This section determines the biaxial strain in the (001) plane required for ZnTe (zinc blende) to reach a volume per atom of 29.3 Å³ within 0.1 Å³. All runs were performed in LAMMPS at the Stillinger-Weber level. Of all conceivable settings, runs are possible only at 0, +1.2, +2.4 and +3.6 %.

Starting at +2.4 % gave 29.0 Å³. It is known that stretching a crystal usually gives it more volume. Because the current value is too low, +3.6 % was chosen next, and it yielded 29.3 Å³. The required value of 29.3 Å³ is reproduced within the tolerance. No further settings were tried.